### Which of the crystals of four elements has the wanted mean nearest-neighbour distance?

We have 13 crystals of four elements and want one with a mean nearest-neighbour distance of 1.9424 Å, within 0.0400 Å. The mean nearest-neighbour distance is calculated for one candidate at a time, with PBE using VASP 6.6.1. Each candidate's mean atomic mass is known in advance. The values are as follows.

| candidate | structure | mean atomic mass (u) |
|---|---|---|
| Hf2TaNb2N5 | Imm2 | 79.38 |
| Y3Sc4AlN8 | Pm | 36.60 |
| Sr2TaAlO6 | Fm-3m | 47.92 |
| Na2CaOF2 | P4/mmm | 23.34 |
| GaIn3Se2S4 | P1 | 70.04 |
| Ba2VAlS6 | P4/mmm | 54.49 |
| Y2GaCd2As | Amm2 | 91.21 |
| Sc3Al3In2N8 | Pm | 34.84 |
| CaZn2SnO4 | C2/m | 44.19 |
| InCuAgAu | Pmm2 | 120.80 |
| Sn3PbSeS3 | P4/mmm | 92.31 |
| LaLu2AlO6 | P3m1 | 61.18 |
| Al4GaInN6 | R3 | 31.38 |

Among crystals of four elements, earlier results show a general pattern: where the mean atomic mass is higher, the mean nearest-neighbour distance is mostly larger as well. This helps guide the search.

First we calculate InCuAgAu and obtain 2.8266 Å.

Too high. Sr2TaAlO6, with a lower mean atomic mass of 47.92 u, comes next. It yields 2.1080 Å.

Joining the last two results with a straight line points to a mean atomic mass near 31.12 u. The closest remaining candidate is Al4GaInN6, at 31.38 u, which yields 1.9283 Å.

This matches the target within the tolerance, so this crystal is the one we were looking for.